The question was at which pressure the density of Lu2Ti2O7 (Fd-3m) reached 7.52 g/cm³, within 0.01 g/cm³. We answered it with PBEsol calculations in GPAW 26.7.0. Runs were possible only at 0, 2, 4 and 8 GPa.

A first run at 8 GPa came out at 7.73 g/cm³. Pressure raises the density. The value so far was too high, so this fixed the side to search. We ran 4 GPa and obtained 7.59 g/cm³.

Fitting a straight line to the last two points gave about 2.0 GPa. At 2 GPa, the nearest available setting, the value was 7.53 g/cm³. The result was close enough to the target of 7.52 g/cm³. The search ended after three runs.